Looking among crystals that contain calcium for one with a given formation energy

Here the task is to pick, out of 10 crystals that contain calcium, one whose formation energy is -2.877 eV/atom, within 0.100 eV/atom. Each candidate is run separately with PBE in VASP.

From earlier calculations, the volume per atom of each candidate is already known:

```
candidate    structure  volume per atom (Å³)
CaSc2NbO6          R32                 12.72
CaCdAsI           Pmm2                 39.83
CaLi4ZnSn2        R-3m                 19.86
CaAl2InAs         P3m1                 24.56
CaZrS3             R32                 24.08
Ca2TaVO6        P4/mmm                 12.29
Ca2Zn5O7           R3m                 13.86
Ca2TaBiO6         Pmm2                 17.12
SrCa2Cr6Ge6       Immm                 18.70
SrCaTi2O6         I4mm                 12.28
```

Earlier results for crystals that contain calcium show that those with a larger volume per atom mostly have a higher formation energy, which helps guide the choice. A first run on SrCaTi2O6 yields -3.138 eV/atom. With the last result too low, CaSc2NbO6 follows (volume per atom 12.72 Å³, which is larger), and it gives -2.922 eV/atom. It falls within the tolerance, so the crystal has been found.